Search for CdSnPbSe3 (I4mm): at what pressure is the density equal to 7.19 g/cm³, within 0.05 g/cm³? Each run is a PET-MAD-S 1.6 calculation in UPET. Runs are available only at 0, 2, 4 and 8 GPa.

At 0 GPa, the first run gives 6.93 g/cm³.

So far the value is too low. The search moves to 2 GPa because pressure raises the density. Result: 7.21 g/cm³.

This meets the target. At 2 GPa the value is 7.21 g/cm³. The search took two runs.